The question here is at which biaxial strain in the (100) plane the mean nearest-neighbour distance of La2AlFeO6 (C2/m) reaches 2.039 Å, within 0.002 Å. We answer it with PET-OMat-S calculations in UPET. Keep in mind that runs are possible only at -2, -1, 0, +1 and +2 %, and at no other setting.

A first run at -2 % gives 2.009 Å. Here the physics tells us where to go: stretching a crystal usually moves its atoms apart. Our value is too low, so we step to -1 % and get 2.018 Å. The linear estimate from the last two runs is about +1.3 %. We take +1 %, the nearest setting we have, which gives 2.035 Å.

The direction was right, the step was too small. So we continue to +2 % and get 2.040 Å. Close enough, so no further runs are needed. For the record, an interpolation between runs puts exactly 2.039 Å at roughly +1.80 %.